This page records a search for the pressure at which the shortest interatomic distance of SnO (litharge) comes to 2.155 Å, with a tolerance of 0.005 Å. All runs use r2SCAN+rVV10 in the unnamed code. The runs are restricted to -2, -1, 0, 0.9, 2.1, 4.5, 9, 15, 22.5 and 30 GPa. No other settings can be used.

A first calculation at 0 GPa yields 2.216 Å. The value so far is too high. Since pressure usually brings the atoms closer together, the next run moves to 9 GPa, which gives 2.176 Å. A straight line through the last two runs reaches the target at about 13.73 GPa. The nearest available setting is 15 GPa, which gives 2.156 Å. That is close enough to the target of 2.155 Å, and the search stops after three runs.

For reference, all runs are set out here in chronological order.

```
pressure (GPa)  shortest distance (Å)
0                               2.216
9                               2.176
15                              2.156
```